# Pressure as a means of setting the mean nearest-neighbour distance of HfCd4SnO8 (P2/m)

Using SevenNet 0.13.0 at the SevenNet-l3i5 level, we search for the pressure at which the mean nearest-neighbour distance of HfCd4SnO8 (P2/m) equals 2.1481 Å within 0.0010 Å. Runs could be performed exclusively at 0, 2.5, 5 and 7.5 GPa, and no intermediate settings were considered.

The first run, at 0 GPa, gives 2.1557 Å. The current value is too high. As pressure usually brings the atoms closer together, the appropriate next setting is 2.5 GPa, for which the calculation returned 2.1475 Å. With this result inside the tolerance, the search is complete after two runs in total. Between the runs, a value of exactly 2.1481 Å is expected near 2.32 GPa.